This section finds the strain along [0001] under uniaxial stress giving YAl2GaN4 (P3m1) a minimum direct gap of 3.473 eV, within 0.007 eV, using HSEsol calculations in VASP 6.6.1. All structures had been relaxed beforehand using PBE. Calculations are available only at -3, -2, -1 and 0 %.

Starting value: 3.594 eV at -2 %. The value is above the target, and the direction of change is not yet known. A second run at -1 % gives 3.535 eV. A linear estimate based on the last two runs gives +0.1 %. The closest available setting is 0 %. It yields 3.469 eV. This value meets the target within the tolerance, and the search is finished after three runs.